## Which of the films that contain lithium has the wanted electron affinity

Which of these 9 films that contain lithium has an electron affinity of 1.15 eV, within 0.10 eV? I answered this with SCAN calculations in VASP, one candidate after another. The crystal structures were relaxed beforehand with PBEsol, not with the method used here. Below is the band gap of each candidate, taken from earlier calculations.

| candidate | crystal structure | film | band gap (eV) |
|---|---|---|---|
| LiIO3(10-10) | P6_3 | 4.7 Å | 4.8 |
| RbNaLi2O2(100) | Pmn2_1 | 5.2 Å | 1.7 |
| LiAlBr4(100) | Cmmm | 16.8 Å | 1.2 |
| LiBiTeSe(100) | Pmn2_1 | 6.7 Å | 0.7 |
| LiBr(001) | rock salt | 10.8 Å | 5.8 |
| LiMgN(101) | – | 12 Å, Li at the surface | 1.6 |
| LiBeAs(100) | P4/nmm | 7.5 Å | 1.6 |
| Li3Bi(0001) | P6_3/mmc | 16.9 Å | 0.8 |
| Li3Mg4AgN4(101) | – | 12 Å, Ag at the surface | 0.3 |

For films that contain lithium, earlier results suggest that the electron affinity is mostly smaller when the band gap is larger. I pick the next candidate with this in mind.

I start with LiBeAs(100), which gives 2.66 eV.

That is too high, so I take a crystal with a larger band gap: LiIO3(10-10), with 4.8 eV. It gives 1.73 eV.

The result is too high. Next is LiBr(001), whose band gap is larger at 5.8 eV, and it gives 1.13 eV.

I stopped here, since this crystal fits the target of 1.15 eV.